Finding the thickness of a film with (001) faces that gives WSi2 (I4/mmm) a chosen density of states near the Fermi level

The question is at which thickness of a film with (001) faces the density of states near the Fermi level of WSi2 (I4/mmm) reaches 0.499 states/eV per atom, within 0.030 states/eV per atom. Calculations with PW91 in FLEUR MaX-R8.1 answer it. Before these calculations, the structures were relaxed with PBEsol. Values can be obtained at 3.9, 7.8, 11.7 and 15.7 Å, but not in between.

Starting at 3.9 Å, the value is 1.119 states/eV per atom. Too high a result at the end of the range leaves only one direction open. The first run gave such a result. The next run therefore uses 11.7 Å. It yields 0.489 states/eV per atom. This meets the target of 0.499 states/eV per atom within the tolerance. The search is complete.